This search looked for the strain along [001] under uniaxial stress at which Li2O (antifluorite) had a minimum optical phonon frequency of 433 cm⁻¹, within 2 cm⁻¹. All runs used PBEsol in the unnamed plane-wave code. Calculations were possible only at 0, +1.5, +3 and +4.5 %, so the search was restricted to these settings.

We started at 0 %, which gave 444 cm⁻¹. The first result, obtained at the end of the available range, was too high. Only one direction was left to search, and +1.5 % was tried next. It gave 433 cm⁻¹. That result was close enough to 433 cm⁻¹, so the search stopped after two runs.